I wanted to find out which of 11 crystals of space group I-4m2 had a formation energy of −3.060 eV/atom, within 0.100 eV/atom. The candidates were calculated one at a time with PBE in Quantum ESPRESSO 7.5. The table below lists the volume per atom of each candidate, taken from earlier calculations.

| candidate | volume per atom (Å³) |
|---|---|
| TiSnO4 | 13.045 |
| HfFePdSi2 | 14.679 |
| NbMnO4 | 12.373 |
| HfTiSi2O8 | 10.543 |
| LuYV2O8 | 13.161 |
| NbFeO4 | 12.769 |
| Si5Ge3C2 | 16.562 |
| AlGa2As2P | 22.677 |
| CdHg4Te5 | 36.940 |
| TiFePdSi2 | 14.261 |
| Mg5Te2SeS2 | 27.961 |

Since earlier results for crystals of space group I-4m2 mostly paired a larger volume per atom with a higher formation energy, this was used to decide which candidate to try.

For the first candidate, TiSnO4, the formation energy was −2.271 eV/atom. The value was too high. The next candidate therefore had a smaller volume per atom: HfTiSi2O8, with 10.543 Å³, which gave −2.966 eV/atom. This crystal was therefore the one sought, found after two runs.